Which of 9 crystals that contain yttrium has a Debye temperature of 367.2 K, within 9.0 K? The Debye temperature is calculated with PBE in the unnamed code for one candidate at a time.

Earlier calculations give the volume per atom of each candidate, as listed below.

```
candidate	volume per atom (Å³)
YS (rock salt)	21.140
Y5Si3Ge (P6_3/mcm)	23.429
YAl5N6 (C2/m)	9.576
YScSi2O7 (C2)	12.451
YScInN3 (Imm2)	13.129
YAlIn2N4 (Cmmm)	12.291
YVO3 (cubic perovskite)	11.171
YSc2In2N5 (Immm)	12.799
YSc2F9 (P-3m1)	18.102
```

Since earlier results for crystals that contain yttrium mostly pair a larger volume per atom with a lower Debye temperature, the candidates are chosen accordingly.

1. For YScInN3, the first candidate, the calculated Debye temperature is 552.4 K.
2. The result is too high. The next candidate therefore has a larger volume per atom: YSc2F9, at 18.102 Å³, which gives 464.2 K.
3. To bring the value down, a crystal with a larger volume per atom is needed. YS, with 21.140 Å³, gives 368.8 K.

With this result the search is complete after three runs, and this crystal is the one sought.